# Search over pressure for a target volume per atom of MgB2Br8 (P-3m1)

At which pressure does MgB2Br8 (P-3m1) reach a volume per atom of 21.07 Å³, within 0.50 Å³? This is determined by calculations with PET-OMat-S+D3(BJ) in UPET. No runs are provided outside the set 0, 2, 4 and 8 GPa.

Run 1: 2 GPa, result 24.58 Å³. Value so far: too high. Physically, pressure lowers the volume per atom. The search therefore moves to 8 GPa, with the result 21.05 Å³. This is within the tolerance, and the search ends.